For CaSe (rock salt), we look for the shear strain between [001] and [110] at which the band gap equals 1.828 eV to within 0.005 eV. Each run uses WC in FLEUR. Before these calculations, all structures were relaxed with a different method, PBEsol. The available runs cover 0, +1.12, +2.25 and +3.38 % and no other settings.

Starting from 0 %, the calculation returns 1.892 eV. Run one was made at the edge of the available settings. Its value was too high, which leaves settings on one side only. Setting +2.25 % comes next and gives 1.826 eV. That meets the target of 1.828 eV within the tolerance. The search ends after two runs. The runs suggest that exactly 1.828 eV corresponds to about +2.18 %.